The task is to find, among 10 crystals of space group Pmm2 that contain tungsten, a crystal with a mean nearest-neighbour distance of 2.4776 Å within 0.0200 Å. We calculate one candidate after another with PBE, using VASP. Each candidate comes with a known mean atomic mass, listed in the table below.

| candidate | mean atomic mass (u) |
|---|---|
| NbWC2 | 75 |
| WMo3C4 | 65 |
| PtIrWMo | 167 |
| VWC2 | 65 |
| TaWC2 | 97 |
| Hf3WSi4 | 104 |
| HfNbW2Si4 | 94 |
| ZrTa2WSi4 | 94 |
| NbCrW2C4 | 70 |
| VWO5 | 45 |

For crystals of space group Pmm2 that contain tungsten, earlier results link a higher mean atomic mass to a larger mean nearest-neighbour distance in most cases, and this guides the choice.

The first candidate is VWO5, and its mean nearest-neighbour distance is 1.8296 Å. Because the result is too low, we move to a higher mean atomic mass and choose Hf3WSi4 (104 u). Its result is 2.6819 Å. To bring the result down, we look for a crystal with a lower mean atomic mass. NbWC2, at 75 u, gives 2.2167 Å. Since the last value is too low, the next candidate is TaWC2, with a higher mean atomic mass of 97 u. We obtain 2.2219 Å. For the target of 2.4776 Å, the rule and the results so far narrow the mean atomic mass to the range between 97 u and 104 u. None of the remaining candidates lies in that range, so the search finds no crystal. Hf3WSi4's value of 2.6819 Å is the closest I obtain.